At which share of P replaced by N does the mean nearest-neighbour distance of GaP (zinc blende) reach 2.103 Å, within 0.020 Å? This is answered by calculations with PBEsol in Quantum ESPRESSO. The setting can take only the values 0, 25, 50, 75 and 100 %, and each run uses one of these.

Starting at 25 %, the calculation gives 2.154 Å. This is too high. One run does not show which direction to take, so a second run is made at 75 %, giving 2.032 Å. From a linear estimate based on the last two runs, the target should be reached at roughly 46 %. The nearest available setting is 50 %, so the next run is made there. It gives 2.099 Å. This meets the target of 2.103 Å within the tolerance. The search is complete.